# Worked exercise: searching crystals that contain indium for a given effective hole mass

Our target is an effective hole mass of 0.63 mₑ, with a tolerance of 0.06 mₑ. The candidates are 11 crystals that contain indium. We compute their effective hole masses one by one with PBEsol in VASP.

Before starting, we collect the band gap of each candidate. These results come from earlier calculations and appear in the table below.

| candidate | structure | band gap (eV) |
|---|---|---|
| Hf2InTlO6 | Amm2 | 2.6 |
| Al3InP4 | Pm | 1.5 |
| AlIn3Hg2Te8 | C2 | 0.6 |
| ScInBN3 | P3m1 | 1.1 |
| Al5InAs3P3 | Cm | 1.2 |
| CaGaInTe4 | I-4 | 0.6 |
| CsInSe3 | P2_1/c | 1.3 |
| GaIn2P3 | P3m1 | 0.5 |
| Sc3Al2InN6 | P31m | 2.1 |
| MnIn2CdCl6 | R3 | 1.7 |
| LaIn2SbO6 | R32 | 1.3 |

For crystals that contain indium, earlier results link the band gap to the effective hole mass. A larger band gap mostly comes with a larger effective hole mass. The search follows this trend. The search begins with LaIn2SbO6, which gives 1.53 mₑ. This is too high. So we choose a crystal with a smaller band gap: GaIn2P3, with 0.5 eV. It gives 0.14 mₑ. The last result lies below the target. We pick ScInBN3, since its band gap of 1.1 eV is larger. Its result is 0.64 mₑ. This is within the tolerance. So this crystal is the one we were looking for.